Using rVV10 in the unnamed code, we looked for the pressure at which the maximum zone-centre phonon frequency without LO shift of HSeC2 (C2/c) equals 3170 cm⁻¹ to within 3 cm⁻¹. Runs are only possible at the following settings: 0, 2, 4, 6 and 8 GPa.

Starting from 2 GPa, the result is 3156 cm⁻¹. The value is too low, and one run cannot show which direction helps, so we add a run at 4 GPa, giving 3171 cm⁻¹. The result is within the tolerance, which completes the search after two runs.